Which of 9 crystals of space group Cm has a band gap of 1.29 eV, within 0.03 eV? I calculate the band gap one candidate at a time with G0W0@PBE in VASP 6.6.1. All calculations start from structures relaxed with PBE+D3(BJ).

Known values of the mean atomic mass for the candidates:

| candidate | mean atomic mass (u) |
|---|---|
| W2Mo2Se3S5 | 80 |
| AlInS3 | 48 |
| W2Se3S | 106 |
| W4TeS7 | 91 |
| Al2GaBN4 | 24 |
| WMoO4 | 57 |
| Al2BAsN4 | 24 |
| Sn2SeS3 | 69 |
| AlB2PN2 | 18 |

Guide for the choice: in earlier results for crystals of space group Cm, crystals with a higher mean atomic mass have mostly had a smaller band gap. My first run is for W2Se3S. The band gap is 1.21 eV. Since the value falls short, I move to a lower mean atomic mass and choose W4TeS7 (91 u). The result is 1.28 eV. This is the crystal I was looking for, so the search ends here.